Among 13 crystals that contain gold, the search looks for one whose minimum optical phonon frequency comes to 89.20 cm⁻¹, give or take 3.00 cm⁻¹, calculating candidates one by one with PBEsol in VASP. What earlier calculations tell us about the bulk modulus of the candidates is summarised in this table.

```
candidate            bulk modulus (GPa)
Zr3Au (Pm-3n)                     129.9
Ag2AuPd (P-6m2)                   151.4
SrAuSb (P6_3/mmc)                  55.1
AgAuSn (I4/mmm)                    99.6
AuPdSn4 (P4/mmm)                   85.9
AgAuSe (Cmcm)                      39.6
Au2HgSiTe4 (I-42m)                 55.0
LuAu2 (I4/mmm)                    126.9
AlCuAu2 (I-4m2)                   160.7
Sr2CuAuO4 (C2/m)                   92.8
Sr2LiAuO4 (P4/mmm)                 97.1
NaAu2 (cubic Laves)                87.8
ScAuO2 (P6_3/mmc)                 150.1
```

For crystals that contain gold, previous calculations show that those with a higher bulk modulus usually also have a higher minimum optical phonon frequency, and the search makes use of this trend.

The calculation begins with Sr2CuAuO4 and returns 61.58 cm⁻¹. The value lies below the target. A higher bulk modulus is needed, and Zr3Au, with 129.9 GPa, gives 88.86 cm⁻¹. With that, the target of 89.20 cm⁻¹ is met within the tolerance, and the search has found its crystal after two runs.